Using VASP 6.6.1 with r2SCAN, a series of runs is made to locate the number of layers at which the minimum direct gap of BN (Fmm2) matches 4.789 eV to within 0.040 eV. Structural relaxation was carried out separately, with rev-vdW-DF2, before the present calculations were run. The available runs are restricted to 1, 2, 3 and 4 layers.

The search begins at 2 layers, where the value is 5.023 eV. Too high so far. A second run, needed to establish the direction, is made at 3 layers and returns 4.805 eV. This is within tolerance of the target, so the search ends here.